### Search for a specified shear modulus in crystals of space group Cmmm

Using PBEsol in VASP, we calculate the shear modulus of 12 crystals of space group Cmmm one by one until a value of 88.03 GPa, within 4.00 GPa, is found. Earlier calculations give the mean nearest-neighbour distance for every candidate, as listed in the following table.

| candidate | mean nearest-neighbour distance (Å) |
|---|---|
| Mg3ZnO4 | 2.101 |
| CdCoF4 | 2.051 |
| In3Ni2Cu | 2.603 |
| Mg5ZnSe6 | 2.690 |
| Rb2Ca2BrCl5 | 2.860 |
| TiVSi2 | 2.504 |
| SrCaFe4As4 | 2.461 |
| NbW | 2.769 |
| Hg4TeSe3 | 2.856 |
| Zr3HfN4 | 2.253 |
| Al3Sn | 2.971 |
| SrCaCu4Si4 | 2.535 |

Earlier results for crystals of space group Cmmm link a larger mean nearest-neighbour distance to a lower shear modulus in most cases, and the candidates are chosen accordingly.

The calculation begins with Mg3ZnO4 and yields 106.96 GPa. This is above the target, so a crystal with a larger mean nearest-neighbour distance is next: Zr3HfN4, with 2.253 Å. It gives 161.56 GPa. The value for Zr3HfN4 lies further from the target than expected from the mean nearest-neighbour distance. This shows that the mean nearest-neighbour distance is not all that counts. The search proceeds. Since the result exceeds the target, the next candidate has a larger mean nearest-neighbour distance. This is NbW (2.769 Å), which gives 88.73 GPa. It is the crystal that was looked for, and the search ends here.